The question was which pressure gave BaNaTiBiO6 (F-43m) a lattice parameter a of 7.9536 Å, within 0.0080 Å. It was answered with calculations using LDA in the unnamed plane-wave code. Only the settings 0, 3, 6 and 12 GPa were available for the runs.

A first calculation was made at 0 GPa. The result was 8.0038 Å. Because pressure usually shortens the lattice parameters, a result that was too high indicated which side to search next. The workflow ran 6 GPa and obtained 7.9136 Å. A straight line through the last two runs reached the target at about 3.3 GPa. The nearest setting available was 3 GPa, which gave 7.9567 Å. This was within the tolerance of the target, and the search ended after three runs.

Each run from the steps above appears in the table below, listed in the order of execution.

| pressure (GPa) | a (Å) |
|---|---|
| 0 | 8.0038 |
| 6 | 7.9136 |
| 3 | 7.9567 |